We run the unnamed code with r2SCAN at several values of the biaxial strain in the (001) plane until the volume per atom of SnO2 (rutile) lies within 0.03 Å³ of 12.36 Å³. We restrict the calculations to the settings -1.6, -0.8, 0, +0.8 and +1.6 %, since the setup admits no others.

The first run, at 0 %, gives 12.09 Å³. The current value is too low. Since stretching a crystal usually gives it more volume, the search moves to +0.8 %, which gives 12.21 Å³. From a linear estimate through the last two points, the target lies at about +1.80 %. At the nearest setting, +1.6 %, we find 12.35 Å³. That meets the tolerance, so no further run is needed.